The question is which of 10 crystals of space group P6_3/mmc has a maximum zone-centre phonon frequency without LO shift of 199.37 cm⁻¹ within 30.00 cm⁻¹. To answer it, we calculate the maximum zone-centre phonon frequency without LO shift with rev-vdW-DF2 in VASP, taking the candidates one by one. The table below gives the mean nearest-neighbour distance of every candidate, taken from earlier calculations.

| candidate | mean nearest-neighbour distance (Å) |
|---|---|
| SiC | 1.7879 |
| SnS2 | 2.6389 |
| WO2 | 2.0511 |
| InSe | 2.6724 |
| BP | 1.8534 |
| GeC | 1.8669 |
| HfS2 | 2.5623 |
| BAs | 1.9564 |
| BN | 1.4491 |
| HfTe2 | 2.9026 |

Earlier results for crystals of space group P6_3/mmc show that those with a larger mean nearest-neighbour distance mostly have a lower maximum zone-centre phonon frequency without LO shift, and this guides our choice among the candidates.

The search opens with BP, whose calculated maximum zone-centre phonon frequency without LO shift is 961.49 cm⁻¹. As the last result is too high, we pick InSe, whose mean nearest-neighbour distance of 2.6724 Å is larger, and find 218.87 cm⁻¹. This crystal thus meets the target of 199.37 cm⁻¹ within the tolerance, and the search is complete after two runs.